Our goal is to find, among 11 crystals of space group Pmm2, a crystal with a shear modulus of 54 GPa, to within 6 GPa. The shear modulus is calculated with PET-OMat-S in UPET 0.3.1, one candidate at a time. From earlier calculations, we already know the mean nearest-neighbour distance of each candidate:

| candidate | mean nearest-neighbour distance (Å) |
|---|---|
| Fe3Co5 | 2.4053 |
| In4SbAsP2 | 2.6469 |
| GaBSbAs | 2.3062 |
| Nb3MoN4 | 2.2125 |
| CuAuPtRu | 2.6820 |
| Cu5AgSn2 | 2.6675 |
| TaNb5N6 | 2.2374 |
| Ga2In2Sb3As | 2.6904 |
| Fe2Ni3Pd2Ru | 2.5272 |
| Co3Cu2AgSn2 | 2.6077 |
| Al2Ni3Cu3 | 2.5321 |

We can use a trend from earlier results: among crystals of space group Pmm2, when the mean nearest-neighbour distance goes up, the shear modulus mostly goes down. So when the shear modulus should be lower, we pick a candidate whose mean nearest-neighbour distance is larger.

1. Our first choice is Cu5AgSn2, and we get 29 GPa.
2. This is below the target. The next crystal is Co3Cu2AgSn2, whose mean nearest-neighbour distance of 2.6077 Å is smaller. It gives 41 GPa.
3. Linearly, the last two results point to a mean nearest-neighbour distance near 2.5429 Å. The closest candidate still open is Al2Ni3Cu3 at 2.5321 Å, which gives 58 GPa.

That settles it: this is the crystal we were looking for, found after three runs.